Which crystal fits? A target effective electron mass among crystals that contain hydrogen

This search covers 8 crystals that contain hydrogen. The goal is an effective electron mass of 0.323 mₑ, within 0.008 mₑ. Candidates are calculated one at a time with vdW-DF-cx in SIESTA 5.4.2.

We start from known values. The table shows the band gap of each candidate, taken from earlier calculations.

| candidate | structure | band gap (eV) |
|---|---|---|
| Li4HI3 | Pm-3m | 3.3 |
| KAl2TlH8 | Cmmm | 1.7 |
| MgH2 | Pbcn | 3.7 |
| CsCdHCO3 | P-6m2 | 0.8 |
| RbCdHCO3 | P-6m2 | 1.1 |
| KCdHCO3 | P-6m2 | 1.4 |
| KScH2F2 | R3m | 3.4 |
| ScInH2F2 | R3m | 0.7 |

Earlier data on crystals that contain hydrogen help here. In these, the effective electron mass is mostly larger where the band gap is larger. This tells us which candidate to try.

The first calculation is for KScH2F2. It gives 7.089 mₑ.

We are above the target. Next is CsCdHCO3, with a smaller band gap of 0.8 eV. Its result is 0.322 mₑ.

The value agrees with 0.323 mₑ within the tolerance. So this crystal is the one we wanted.